The strain normal to the plane of LiAl (Fd-3m) is to be brought to −1.304 %, within 0.200 %, by adjusting the biaxial strain in the (001) plane. All runs use PBE in VASP. Calculations are available only at the following settings: -2, -1, +1 and +2 %.

A first calculation is made at −1 %, with the result 1.212 %. At this stage the result is too high. It is known that a crystal that is stretched in a plane usually gets thinner across it. The search therefore moves to +2 %, where the value is −2.337 %.

The straight line through the previous two results meets the target at about +1.1 %. Taking the nearest available setting, +1 %, the value obtained is −1.253 %. With this result inside the tolerance, the search stops.